The aim is to identify the shear strain between [001] and [110] for which SnS2 (Fd-3m) exhibits a minimum direct gap of 0.94 eV within 0.01 eV. The calculations employ PBEsol as implemented in VASP 6.6.1. The set of settings at which runs were possible comprises 0, +1.8, +3.6 and +5.4 % and no others.

The first run, at 0 %, gives 1.17 eV. A result that is too high at the outermost setting leaves only one direction open. The subsequent run therefore used +1.8 %, for which the value was 1.11 eV. A straight line through the last two runs reaches the target at approximately +6.9 %. The nearest available setting, +5.4 %, gives 0.94 eV. With this result inside the tolerance, the search is complete after three runs in total.